The task is to pick from 14 crystals that contain arsenic the one whose Young's modulus comes within 1.0 GPa of 86.1 GPa. Calculations with GFN1-xTB in tblite are run for one candidate at a time.

From earlier calculations we have the mean nearest-neighbour distance for each candidate. These values are shown below.

```
candidate,structure,mean nearest-neighbour distance (Å)
Ga8As3P5,Pm,2.449
Al2Ga2As3P,Amm2,2.412
Al6Ga2As7P,Cm,2.412
AlGa6As5N2,Cm,2.246
Al4GaInAs6,C222,2.424
Al6AsP5,C222,2.397
B4SbAsP2,R3m,2.013
AlGa6Sb2As5,Cm,2.496
AlGa2BAs4,Pm,2.272
In5As4P,I-4,2.606
Al4SbAs2P,P-42m,2.404
Al4GaAs5,Imm2,2.422
Al2AsP,Pmn2_1,2.385
Al3As2P,C222,2.388
```

For crystals that contain arsenic, earlier results indicate that mean nearest-neighbour distance and Young's modulus mostly run against each other. A larger mean nearest-neighbour distance tends to mean a smaller value of Young's modulus, and we let this steer the search. Beginning with Al2Ga2As3P, we find 79.8 GPa. That falls short, so we pick a candidate with a smaller mean nearest-neighbour distance, namely Al4SbAs2P (2.404 Å), which yields 67.9 GPa. The result for Al4SbAs2P moved away from the target, against the rule of thumb, so the mean nearest-neighbour distance is not all that counts. We continue the search. Since the result is too low, we choose Al3As2P, whose mean nearest-neighbour distance of 2.388 Å is smaller. The calculation gives 82.1 GPa. Since the result is too low, we choose Al2AsP, whose mean nearest-neighbour distance of 2.385 Å is smaller. The calculation gives 86.3 GPa. This crystal is therefore the one we were looking for.